Task: find the biaxial strain in the plane normal to [111] that gives ZnS (zinc blende) an energy above the undeformed crystal of 3.3 meV/atom, within 0.6 meV/atom. The answer comes from r2SCAN calculations done in the unnamed plane-wave code. The available settings are +0.42, +0.83, +1.25, +1.67, +2.08 and +2.5 %, and no others can be run.

At +1.67 %, the first value is 5.4 meV/atom.

The current result is too high, and the energy rises as the crystal is deformed further. The search therefore continues with +1.25 %, which gives 3.0 meV/atom.

This is within the tolerance, and the search ends after two runs.